So for FeP (Pnma), we're looking for the biaxial strain in the (001) plane where the in-plane stress comes out at 6.744 GPa, within 0.800 GPa. The runs are PET-OMat-S, done in UPET. Runs are possible at -2, -1, +1 and +2 %. That's the full list.

First run: −1 %. Result: −3.986 GPa.

So far the value is too low. We know that more stretching needs more tensile stress. So the next setting is +1 %. It gives 3.753 GPa.

Put a straight line through those two points. The target sits at roughly +1.8 %. We run +2 %, the nearest setting, and get 7.096 GPa.

That is close enough to 6.744 GPa. The search is done after three runs.